Among 13 crystals that contain strontium, we seek one whose band gap is 1.269 eV within 0.200 eV, calculating candidates one by one with r2SCAN in the unnamed plane-wave code. The following table collects the formation energy of each candidate from earlier calculations.

```
candidate,structure,formation energy (eV/atom)
Ba2SrTi3O9,Pm,-3.43
SrCaTi2O6,P4mm,-3.42
SrHf2PbO6,P4/mmm,-3.17
Sr2ZnCu2S2O2,I4/mmm,-1.66
SrAgO2,P4/mmm,-1.67
BaSrZr2O6,R3m,-3.57
SrZnO2,Cmcm,-2.32
Ba2SrCaLi4Bi4,C2/m,-1.01
BaSr3O4,Pm-3m,-2.88
SrEuCuO4,I4mm,-2.23
SrRhGe3,I4mm,-0.60
BaSrHf2O6,Imm2,-3.64
Sr2HfPbO6,P4/mmm,-2.72
```

Within crystals that contain strontium, those with a higher formation energy have mostly shown a smaller band gap in earlier results, and the selection follows this rule. The search opens with BaSrHf2O6, at 4.485 eV. The next candidate, Sr2ZnCu2S2O2, has a higher formation energy of -1.66 eV/atom, chosen because the last result was too high. Its result is 1.276 eV. With this result the crystal sought is found, and no further candidates are examined.